Tuning the strain normal to the plane of Sc2GeTe2Se2 (I-4m2) by biaxial strain in the (001) plane

The goal is a strain normal to the plane of -0.307 % for Sc2GeTe2Se2 (I-4m2), within 0.030 %. We vary the biaxial strain in the (001) plane and calculate with LDA in CP2K 2026.2. Calculations are available only at -1.6, -0.8, +0.8 and +1.6 %.

The first run, at -1.6 %, gives 0.385 %.

The value so far is too high. Since a crystal that is stretched in a plane usually gets thinner across it, the next run uses -0.8 %. It gives 0.179 %.

The last two runs suggest, by a straight line, about +1.09 %. The closest setting we can use is +0.8 %. It yields -0.159 %.

Drawing a straight line through the last two results points to about +1.50 %. At the nearest setting, +1.6 %, the result is -0.310 %.

This value is close enough to -0.307 %. The search is complete after four runs.